What biaxial strain in the (111) plane gives AlCo (CsCl type) a Fermi velocity of 2.947 ×10⁵ m/s, within 0.006 ×10⁵ m/s? BLYP calculations in VASP provide the answer. The choice is limited to 0, +0.75, +1.5 and +2.25 %, since runs are possible only there.

Starting at 0 %, the value is 2.993 ×10⁵ m/s.

At the first setting, which lies at one end of those available, the value is too high. It follows that the next candidate is +0.75 %. This run gives 2.951 ×10⁵ m/s. The result is within the tolerance, and no further run is needed.